A chosen formation energy sought among crystals of space group Imm2

Among 10 crystals of space group Imm2, one with a formation energy of -1.1647 eV/atom within 0.1000 eV/atom is sought. r2SCAN+D3(BJ)-ATM calculations in the unnamed code, one candidate at a time. Known mean atomic mass of each candidate:

\begin{tabular}{lr}
\hline
candidate & mean atomic mass (u) \\
\hline
Mg2Zn2CdTe5 & 93.0 \\
HfTiV2O8 & 38.0 \\
ZnHg2TeS2 & 109.7 \\
Mg2Zn2CdSe5 & 68.7 \\
W3SnS8 & 77.2 \\
Mg2ZnCd2S5 & 49.9 \\
Mg2Zn2CdS5 & 45.2 \\
Mg2Zn2CdO5 & 37.2 \\
NaLaZr2O6 & 44.0 \\
Al2Ga2InAs5 & 68.3 \\
\hline
\end{tabular}

Among crystals of space group Imm2, those with a higher mean atomic mass have mostly had a higher formation energy in earlier results, which guides the search. The first candidate, Mg2Zn2CdO5, gives -2.0217 eV/atom. Since the target is undershot, the next candidate is Mg2ZnCd2S5, whose mean atomic mass is higher at 49.9 u, and it returns -1.2196 eV/atom. Match found after two runs: this crystal meets -1.1647 eV/atom within tolerance.